Setting the volume per atom of PtS (P4_2/mmc) by means of biaxial strain in the (001) plane

The task is to find the biaxial strain in the (001) plane at which the volume per atom of PtS (P4_2/mmc) reaches 17.96 Å³, within 0.03 Å³. Calculations with PBEsol in Quantum ESPRESSO 7.5 answer this. Calculations are available only at -1.5, -0.75, 0, +0.75 and +1.5 %.

The first run is at 0 %. It gives 18.26 Å³.

A result that is too high calls for a change of setting. The change is chosen because stretching a crystal usually gives it more volume. -1.5 % is taken next. It yields 17.95 Å³. This value is close enough to the target. The search is complete.